This search varies the biaxial strain in the (0001) plane for Ga4Se3S (P3m1). The target is a mean nearest-neighbour distance of 2.4414 Å, give or take 0.0020 Å. The calculations use SevenNet-0+D3(BJ) in SevenNet. We can run at -2, -1, 0, +1 and +2 %. No other settings are possible.

At 0 %, the first run yields 2.4337 Å. So far the result is too low. Since stretching a crystal usually moves its atoms apart, the next run uses +2 %. The result is 2.4493 Å. Drawing a straight line through the last two results gives about +1.0 %. The nearest setting we can use is +1 %. There the value is 2.4418 Å. This result meets the target. The search stops after three runs.

The table gives each run in the sequence in which it was done.

| strain (%) | mean nearest-neighbour distance (Å) |
|---|---|
| 0 | 2.4337 |
| 2 | 2.4493 |
| 1 | 2.4418 |